### Picking a crystal by its formation energy among crystals of space group Imm2

We are looking among 13 crystals of space group Imm2 for one with a formation energy of −2.0139 eV/atom, give or take 0.0800 eV/atom. Each candidate is calculated separately with MACE-MPA-0+D3(BJ) in MACE. Earlier calculations give the volume per atom of each candidate. The table below lists them.

```
candidate,volume per atom (Å³)
MgZn2O3,12.0
ScPb2BiO6,14.8
AlGa2N3,11.1
Ga3AsP2,21.1
Mo2TeS3,19.5
GaIn2AsP2,24.9
ZnCdSn2O4,17.0
LaScAl2O6,10.3
AlGaInSb3,30.6
Na2Bi2SO3,19.3
In2BP3,20.2
Mg2ZnCd2S5,22.9
YScInN3,12.8
```

In earlier results for crystals of space group Imm2, the formation energy was mostly higher where the volume per atom was larger. This tells us which candidate to try next.

1. The first candidate is AlGaInSb3, and its formation energy comes out as −0.0739 eV/atom.
2. Since that is too high, we choose Na2Bi2SO3, with a smaller volume per atom of 19.3 Å³, and obtain −1.3102 eV/atom.
3. A linear estimate through the last two points suggests a volume per atom near 12.9 Å³. YScInN3, with 12.8 Å³, is the nearest candidate left, and it gives −1.2539 eV/atom.
4. Against the rule of thumb, YScInN3 landed further from the target. The volume per atom clearly is not the whole story, so we keep going. Since that is too high, we choose LaScAl2O6, with a smaller volume per atom of 10.3 Å³, and obtain −3.4788 eV/atom.
5. A straight line through the last two results puts the target at a volume per atom of about 11.9 Å³. The nearest remaining candidate is MgZn2O3, at 12.0 Å³, and it gives −1.9947 eV/atom.

That matches the target −2.0139 eV/atom within the tolerance, so this is the crystal we wanted.